**Screening films with (10-10) faces for a target maximum atomic spin moment**

Which of 8 films with (10-10) faces has a maximum atomic spin moment of 1.88 μB, give or take 0.10 μB? To answer this, we calculate the maximum atomic spin moment of one candidate after another, using PBE in VASP.

For every candidate the mean nearest-neighbour distance is known from earlier calculations, and the table below summarises these values.

| candidate | crystal structure | film | mean nearest-neighbour distance (Å) |
|---|---|---|---|
| Co2Pd(10-10) | CdI2 type | 4.6 Å | 2.3861 |
| NiPt(10-10) | R-3m | 5.5 Å | 2.5352 |
| MnNiTe2(10-10) | P-3m1 | 3.5 Å | 2.6780 |
| CrTe(10-10) | NiAs type | 10.7 Å | 2.8344 |
| Co(10-10) | P6_3/mmc | 8.6 Å | 2.4354 |
| Ti2Nb4C3(10-10) | – | 8 Å, Ti at the surface | 2.1342 |
| MgNiO2(10-10) | R-3m | 5.2 Å | 1.9573 |
| CoPd(10-10) | R-3m | 4.6 Å | 2.4546 |

Since earlier results for films with (10-10) faces show that those with a larger mean nearest-neighbour distance mostly have a larger maximum atomic spin moment, we let the mean nearest-neighbour distance guide our choice.

We start with MnNiTe2(10-10), whose maximum atomic spin moment comes out as 3.94 μB. Too high. A crystal with a smaller mean nearest-neighbour distance should bring us closer, so we try Ti2Nb4C3(10-10) with 2.1342 Å, which gives 0.39 μB. A straight line through the last two results puts the target at a mean nearest-neighbour distance of about 2.3624 Å. Nearest remaining: Co2Pd(10-10) (2.3861 Å), which gives 1.94 μB. This crystal is therefore the one we were looking for, and the search ends here.